We want to know the pressure for which the volume per atom of Ti3WSi4 (Pm) comes to 14.50 Å³ within 0.03 Å³. Calculations with PBE, carried out in SIESTA 5.4.2, will tell us. Only 0, 2.5, 5 and 7.5 GPa are available as settings for the runs, and any answer must be chosen from among them.

As a starting point we take 0 GPa, and the result is 14.73 Å³. Our current result is too high, and we know that pressure lowers the volume per atom. This tells us which side of the range to search, and the next run, with 2.5 GPa, gives 14.52 Å³. The result is within the accepted tolerance, so we can stop.